The biaxial strain in the (001) plane at which Mg2ZnCd4HgTe8 (Imm2) reaches a given mean nearest-neighbour distance

For Mg2ZnCd4HgTe8 (Imm2), the mean nearest-neighbour distance should be 2.7923 Å, within 0.0010 Å. Which biaxial strain in the (001) plane gives this? PBE calculations in the unnamed plane-wave code are used to find out. The available settings are -1, 0, +1 and +2 %, and no others.

At +2 %, the first run gives 2.8057 Å. The result is too high. Recall that stretching a crystal usually moves its atoms apart. We therefore try 0 % and get 2.7920 Å. The result is close enough to 2.7923 Å. The search ends after two runs. By interpolation, the exact value of 2.7923 Å lies at about +0.04 %.